The task: find, among 10 crystals that contain magnesium, a crystal whose minimum direct gap is 5.935 eV within 0.200 eV. We run HSE06 in VASP, one candidate at a time. The crystal structures were relaxed beforehand with r2SCAN+D3(BJ), a different method from the one used here.

For all candidates the mean atomic mass is known in advance:

| candidate | structure | mean atomic mass (u) |
|---|---|---|
| MgZrO3 | P4mm | 32.71 |
| MgSn3O4 | P4mm | 55.55 |
| CaMg2Cl6 | C2/m | 33.49 |
| MgAl2H8 | P-3m1 | 7.85 |
| MgSnO3 | P4mm | 38.20 |
| MgTiO3 | P4mm | 24.03 |
| MgCl2 | R-3m | 31.74 |
| MgSn3O4 | I4mm | 55.55 |
| MgGeO3 | P4mm | 28.99 |
| MgI2 | P4_2/nmc | 92.70 |

Among crystals that contain magnesium, a higher mean atomic mass has mostly gone with a smaller minimum direct gap in earlier results. That guides which candidate we try.

The first candidate is MgSn3O4 (I4mm), and its minimum direct gap comes out as 2.298 eV. The result falls short, so we pick MgAl2H8, whose mean atomic mass is lower at 7.85 u. We get 6.197 eV. Too high, which points to a higher mean atomic mass. MgTiO3, at 24.03 u, gives 4.979 eV. After three runs, the picture is this: the rule points to a mean atomic mass somewhere from 7.85 u to 24.03 u, and we have no untried candidate inside that range. The nearest result came from MgAl2H8, with 6.197 eV.